Finding the pressure at which Co2NiPdPt2 (C2/m) reaches a target lattice parameter b

The aim of this numerical experiment is to find the pressure at which the lattice parameter b of Co2NiPdPt2 (C2/m) reaches 3.771 Å, within 0.001 Å, using EAM calculations in LAMMPS 22 Jul 2025. Within the present set of calculations, the setting can take only the values 0, 1.5, 3 and 6 GPa, and values in between are not accessible.

Starting at 0 GPa, we obtain 3.778 Å.

As the current result is too high and pressure usually shortens the lattice parameters, the search continues on the side this indicates, with 3 GPa. That run gives 3.764 Å.

From a straight line through the last two points, the target should lie at about 1.5 GPa. The closest setting that can be used is 1.5 GPa, which yields 3.771 Å.

The target of 3.771 Å is thus met within the tolerance, which concludes the search.

The following table gives every run of the procedure in the sequence in which it was performed.

<table>
<tr><th>pressure (GPa)</th><th>b (Å)</th></tr>
<tr><td>0</td><td>3.778</td></tr>
<tr><td>3</td><td>3.764</td></tr>
<tr><td>1.5</td><td>3.771</td></tr>
</table>